## Which of the crystals of space group P2_1/c has the wanted effective hole mass

Which of 12 crystals of space group P2_1/c gives an effective hole mass of 1.5 mₑ? We accept results within 0.1 mₑ. Calculations use PBE in SIESTA 5.4.2, one candidate at a time. The minimum direct gap of every candidate is already known from earlier calculations. Here they are.

```
candidate  minimum direct gap (eV)
ScTaO4                        3.64
PbSe2O5                       2.45
MgGeN2                        2.13
YTaO4                         3.81
HfSe2O6                       4.07
La2ScInO6                     3.53
PbS2O5                        3.35
BaSnO2                        1.83
HfSiO4                        2.99
LaCuS2                        1.32
HfSnO4                        1.98
BaPO3                         5.28
```

Earlier results for crystals of space group P2_1/c show a trend. Those with a larger minimum direct gap mostly have a larger effective hole mass. We use this to guide the choice. First up is YTaO4, with an effective hole mass of 3.4 mₑ. Above target. The next choice is BaSnO2, with a smaller minimum direct gap of 1.83 eV. Its result is 0.8 mₑ. A straight line through the last two points hits the target near a minimum direct gap of 2.36 eV. The best remaining match is PbSe2O5, at 2.45 eV. Its result is 1.5 mₑ. The result is close enough to the target. So this crystal is the one we wanted.